At which biaxial strain in the (10-10) plane does the mean nearest-neighbour distance of Si5SnC6 (P3m1) reach 1.9428 Å, within 0.0010 Å? Calculations with GFN1-xTB in tblite should answer this. Keep in mind that runs are restricted to -1.5, -0.75, 0, +0.75 and +1.5 %.

The first run, at 0 %, gives 1.9342 Å. The value so far is too low. Since stretching a crystal usually moves its atoms apart, the next setting to try is +0.75 %. It gives 1.9406 Å. That was the right way, though not far enough. A run further on, at +1.5 %, gives 1.9454 Å. Between +0.75 % and +1.5 % there are no other settings, and the target of 1.9428 Å lies between their results. Neither result is within the tolerance, so no setting fits. The best we have is +0.75 %, giving 1.9406 Å. A linear estimate places the target near +1.09 %.